Finding the strain along [001] under uniaxial stress that gives MnPd (P4/mmm) a wanted mean nearest-neighbour distance

At which strain along [001] under uniaxial stress does the mean nearest-neighbour distance of MnPd (P4/mmm) reach 2.6836 Å, within 0.0007 Å? This is answered with PBEsol calculations in Quantum ESPRESSO. The available settings are -0.75, 0, +0.75 and +1.5 %. Runs at other values are not possible.

The first run, at 0 %, gives 2.6736 Å.

So far the result is too low. From physics we know that stretching a crystal usually moves its atoms apart. Following that, the next run is at +1.5 %, which gives 2.6832 Å.

With this, the target 2.6836 Å is met within the tolerance. The search is complete.